We look for a crystal with a density of 5.748 g/cm³, give or take 0.300 g/cm³, among 16 crystals of space group Cmmm. The density is computed for one candidate after another, with r2SCAN in GPAW. For every candidate, the mean atomic mass is known in advance. Here they are:

<table>
<tr><th>candidate</th><th>mean atomic mass (u)</th></tr>
<tr><td>LaTaO4</td><td>64</td></tr>
<tr><td>Ta2O5</td><td>63</td></tr>
<tr><td>NbAl3</td><td>43</td></tr>
<tr><td>ScInN2</td><td>47</td></tr>
<tr><td>TaW</td><td>182</td></tr>
<tr><td>Al4CuRh</td><td>46</td></tr>
<tr><td>Si3SnO8</td><td>28</td></tr>
<tr><td>AlW</td><td>105</td></tr>
<tr><td>NiCu3</td><td>62</td></tr>
<tr><td>NbSi</td><td>60</td></tr>
<tr><td>Lu3NbO7</td><td>66</td></tr>
<tr><td>ZrTa3C4</td><td>85</td></tr>
<tr><td>Al4Sb3As</td><td>69</td></tr>
<tr><td>TaAlO4</td><td>45</td></tr>
<tr><td>BaSrZr2O6</td><td>50</td></tr>
<tr><td>ZnPb3Te4</td><td>150</td></tr>
</table>

For crystals of space group Cmmm, earlier calculations suggest that the mean atomic mass and the density tend to rise together: a higher mean atomic mass mostly means a higher density. That guides which candidate to try. First up is Lu3NbO7, with a density of 8.554 g/cm³. The result is too high, so the next mean atomic mass should be lower. Si3SnO8 has 28 u. It gives 5.180 g/cm³. The linear estimate from the last two results is a mean atomic mass of about 34 u. We take NbAl3, at 43 u the nearest one left, and get 4.433 g/cm³. This time the rule of thumb did not hold: NbAl3 took us further from the target. So the mean atomic mass is not all that matters here. The search goes on. We are below the target, and a crystal with a higher mean atomic mass comes next: NbSi, at 60 u. Its result is 6.391 g/cm³. A linear estimate based on the last two results gives a mean atomic mass of roughly 54 u. Among those left, BaSrZr2O6 is closest at 50 u. Its result is 5.781 g/cm³. With that, the crystal we were after is found, after five runs.